The question was which biaxial strain in the (010) plane brings the volume per atom of SiGeP2 (Cm) to 17.900 Å³, give or take 0.070 Å³. I answered it with PBEsol runs in VASP 6.6.1. The calculations can only be done at 0, +1.5, +3 and +4.5 %, so those are the values to pick from.

The starting point was 0 %, which gave 16.557 Å³. So far the value is too low. Since stretching a crystal usually gives it more volume, the next setting should be +1.5 %. It gives 16.964 Å³.

A linear estimate from the last two runs puts the target near +4.9 %. I used +4.5 %, the closest setting available. The result was 17.858 Å³. This lies within the tolerance of the target. The search took three runs.